## Al4TeSe2S (P3m1): finding the shear strain between [1-100] and [11-20] that gives the wanted band gap

The question here is which shear strain between [1-100] and [11-20] brings the band gap of Al4TeSe2S (P3m1) to 0.52 eV, within 0.01 eV. I ran PBE+D3(BJ) in VASP to find it. The available runs cover 0, +0.75, +1.5 and +2.25 % and nothing in between.

I start at 0 % and get 0.59 eV. My first run used a setting at one end of the available range, and the value came out too high. That left only the settings on one side. I ran +1.5 % next, and it gave 0.46 eV. From a straight line through the last two runs I expect the target near +0.81 %, so I go to +0.75 %, the closest available. The result is 0.52 eV. This result meets the target within the tolerance, and three runs were enough.